### Surface energy of ZrMoCN (P3m1) as a function of thickness of a film with (11-20) faces

The thickness of a film with (11-20) faces at which the surface energy of ZrMoCN (P3m1) equals 2.93 J/m², to within 0.01 J/m², is found by calculations in VASP with LDA. Runs can be carried out at 4.5, 6, 7.5 and 9 Å and at no other setting.

The search begins at 7.5 Å, where the value is 3.00 J/m². This is too high. One run does not show which way to go, so a second run is made at 6 Å. It gives 3.01 J/m². Moving away from the target. Reversing to 9 Å yields 2.93 J/m². The result lies within the tolerance, and the search stops here, after three runs.

All runs are summarised below, in the order of execution.

| thickness (Å) | surface energy (J/m²) |
|---|---|
| 7.5 | 3.00 |
| 6 | 3.01 |
| 9 | 2.93 |